We're looking through 13 crystals that contain chlorine for an effective electron mass of 0.308 mₑ, with a tolerance of 0.020 mₑ. The effective electron mass of each candidate is calculated with PBEsol in GPAW 26.7.0 as we go.

We can write down the band gap for each candidate, since earlier calculations already give it:

```
candidate     structure  band gap (eV)
Na3ICl2            C2/c           3.80
CsCdBrCl2        P4/mmm           1.22
Cs3MgCl5         I4/mcm           4.51
CuAgCl2            P3m1           0.31
CsGeI2Cl           Pmm2           0.66
In5Cl9             R-3c           2.60
Cs3CdCl5         I4/mcm           3.54
Cu2AuCl3         Cmc2_1           0.32
Rb5Br2Cl3          Immm           4.41
Na6S2ClO8F        Fm-3m           4.84
Tl2BrCl           Fd-3m           1.86
Cs2SnPbBrCl5     P4/mmm           0.80
Na6Se2ClO8F       Fm-3m           3.89
```

Going by earlier results for crystals that contain chlorine, those whose band gap is larger mostly have an effective electron mass that is larger. That steers the next pick.

The search opens with Na6S2ClO8F, with an effective electron mass of 0.541 mₑ. The result exceeds the target, and the search turns to a smaller band gap. The choice is In5Cl9, at 2.60 eV, which yields 0.536 mₑ. The value is too high. A crystal with a smaller band gap is taken next, CuAgCl2 (0.31 eV), and gives 0.178 mₑ. Taking a straight line through the last two results, the target lands at a band gap near 1.14 eV, so we try CsCdBrCl2, at 1.22 eV, and get 0.209 mₑ. The result lies below the target. The next candidate therefore has a larger band gap, namely Tl2BrCl at 1.86 eV, and gives 0.299 mₑ. So the search is over, since this crystal is the one being looked for.